Here's a search for the pressure at which Zr2Sn2SeS7 (P3m1) has a lattice parameter a of 3.667 Å (tolerance 0.002 Å). All runs are PET-OMat-S+D3(BJ), done in UPET. Keep in mind that runs are only possible at 0, 0.5, 1 and 2 GPa, so the answer has to be one of those settings.

I started at 0.5 GPa and got 3.658 Å. The current value is too low, and pressure usually shortens the lattice parameters. That makes 0 GPa the sensible next step. It gave 3.666 Å. That sits within the tolerance of the target, so no further runs are needed. Total: two runs.